From 10 crystals that contain platinum, a crystal is to be identified whose density is 10.46 g/cm³, within 0.30 g/cm³. The density is obtained one candidate at a time from PBEsol calculations in VASP. The mean atomic mass is known for every candidate and is given in the following table.

```json
[
  {"candidate": "Al6Pt6W", "structure": "Cm", "mean atomic mass (u)": 116.63},
  {"candidate": "PtH4", "structure": "I4_1md", "mean atomic mass (u)": 39.82},
  {"candidate": "Ga2Pt9Sn", "structure": "P-3m1", "mean atomic mass (u)": 167.82},
  {"candidate": "Zr2NiPtSn2", "structure": "R3m", "mean atomic mass (u)": 112.27},
  {"candidate": "Fe3NiPt", "structure": "P4mm", "mean atomic mass (u)": 84.26},
  {"candidate": "MnFePd3Pt3", "structure": "Amm2", "mean atomic mass (u)": 126.91},
  {"candidate": "CaCuPt4", "structure": "Cmmm", "mean atomic mass (u)": 147.32},
  {"candidate": "SrPt2BiP", "structure": "I4mm", "mean atomic mass (u)": 143.55},
  {"candidate": "Ag5AuPt6", "structure": "I4/mmm", "mean atomic mass (u)": 158.90},
  {"candidate": "NiPtSiGe", "structure": "P2_1/m", "mean atomic mass (u)": 88.62}
]
```

The choice is guided by earlier results for crystals that contain platinum: where the mean atomic mass is higher, the density is mostly higher as well.

The first crystal calculated is MnFePd3Pt3, with a result of 14.77 g/cm³. To lower the result, the search moves to a lower mean atomic mass: NiPtSiGe, with 88.62 u, gives 10.44 g/cm³. As this agrees with the target value of 10.46 g/cm³ within the tolerance, this crystal is the one sought.